Strain along [010] under uniaxial stress and the density of ZrPtS4 (P2/m)

At which strain along [010] under uniaxial stress does the density of ZrPtS4 (P2/m) equal 5.79 g/cm³, within 0.01 g/cm³? The question is answered by PET-OMat-S+D3(BJ) calculations in UPET. Calculations can be carried out only at the following settings: -4.5, -3, -1.5 and 0 %.

Starting at -4.5 %, the calculation gives 5.88 g/cm³. At this stage the result was too high. It is known that stretching a crystal usually lowers its density. Accordingly, the search moved to -3 %, where the calculated value was 5.83 g/cm³. A linear estimate from the last two runs places the target near -1.8 %. The closest available setting is -1.5 %, which gives 5.79 g/cm³. This satisfies the tolerance. In total the search comprised three runs.